We want to know the biaxial strain in the (0001) plane for which the strain normal to the plane of AlN (wurtzite) comes to 0.75 % within 0.10 %. Calculations with MEAM, carried out in LAMMPS, will tell us. Only -1, -0.5, +0.5 and +1 % are available as settings for the runs, and any answer must be chosen from among them.

At -0.5 %, where we start, the calculation gives 0.49 %. Since the value is too low and a crystal that is stretched in a plane usually gets thinner across it, there is no need to test settings on the other side. The next run, at -1 %, produces 0.98 %. No available setting meets the target of 0.75 %. It lies between the results for the neighbouring settings -1 % and -0.5 %, yet both miss it by more than the tolerance allows. Of these, -1 % comes closest with 0.98 %, while linear interpolation between them places the target at roughly -0.77 %.